We look for the share of Ca replaced by Pb at which Ca (fcc) has an entropy at 298 K of 47 J/(K·mol of atoms), within 1 J/(K·mol of atoms). The runs use PET-OMAD-S in UPET. Admissible settings: 0, 50, 75 and 100 %. No intermediate values can be computed.

The first run, at 100 %, gives 65 J/(K·mol of atoms). The first run used a setting at one end of the range, and its value was too high. Only settings on one side remain, so the next run uses 50 %. It gives 47 J/(K·mol of atoms). The tolerance is met, so no further run is needed.